**Minimum direct gap of GeSnTeS (Cm) as a function of strain along [010] under uniaxial stress**

The aim of this series of runs is to find the strain along [010] under uniaxial stress at which the minimum direct gap of GeSnTeS (Cm) reaches 0.39 eV, within 0.01 eV. Each run is a PBE calculation in VASP. Because runs are possible only at -3, -2, -1 and 0 %, any setting outside this list lies beyond what the data set can address.

The first run, at -3 %, gives 0.35 eV. The search began at one end of the settings, where the result turned out too low. Only one direction was left open after that, and the following run, at -1 %, gave 0.43 eV. According to a linear estimate based on the last two runs, the target is reached at about -2.0 %. The nearest available setting is -2 %, where the result is 0.39 eV. This meets the target of 0.39 eV within the tolerance, and the search stopped after three runs in total.